## Crystals that contain silicon: looking for a given density

Our goal is a density of 8.440 g/cm³, within 0.200 g/cm³, among 16 crystals that contain silicon. We run MACE-MPA-0 in MACE on one candidate at a time. Each candidate comes with a known mean atomic mass, listed below.

\begin{tabular}{lrr}
\hline
candidate & structure & mean atomic mass (u) \\
\hline
GdRu2Si2 & I4/mmm & 83.11 \\
TiNbV2Si8 & Pmm2 & 38.94 \\
Si3Ge & P-4m2 & 39.22 \\
Ni2PdRuSi2Ge2 & Pm & 65.79 \\
Si6SnC7 & R3m & 26.52 \\
SiSn3O8 & R-3 & 42.68 \\
W2Mo2Si7Ge & Pm & 69.07 \\
Ti3Co3SiGe2 & P-62c & 54.86 \\
TiMoSi2Ge2 & C2 & 57.54 \\
Ba3Al2Si2 & Immm & 74.59 \\
Sc2AlGaSiO8 & Cm & 26.36 \\
MnCoSi & half-Heusler & 47.32 \\
PtSi & P2\_13 & 111.58 \\
HfNbSi2O8 & P-4m2 & 37.96 \\
Al2SiO5 & P-1 & 20.26 \\
Ni2SiGe & Pmc2\_1 & 54.53 \\
\hline
\end{tabular}

For crystals that contain silicon, earlier results suggest that the mean atomic mass and the density rise together: a higher mean atomic mass mostly means a higher density. The choice of candidate follows this rule.

1. The search begins with Sc2AlGaSiO8. Its density is 4.084 g/cm³.
2. We are below the target. The next crystal, W2Mo2Si7Ge, has a higher mean atomic mass (69.07 u) and gives 8.359 g/cm³.

With this result, the crystal we were after has been found.